# Dependence of the band gap of W2Mo2SeS7 (single layer) on biaxial strain in its plane

Calculations with PBE in CP2K 2026.2 are used to find the biaxial strain in its plane at which W2Mo2SeS7 (single layer) has a band gap of 1.55 eV, within 0.02 eV. Runs are possible only at the following settings: 0, +0.5, +1 and +2 %.

At 0 %, a value of 1.65 eV is obtained in the first run.
+1 % was chosen next and gave 1.43 eV. It was selected because the first run, made at an extreme setting, gave a value that was too high, which leaves only the settings on one side.
The last two runs, joined by a straight line, point to about +0.45 %. The nearest setting that can be used is +0.5 %, where 1.54 eV is found.
This is within the tolerance, and the search ends after three runs.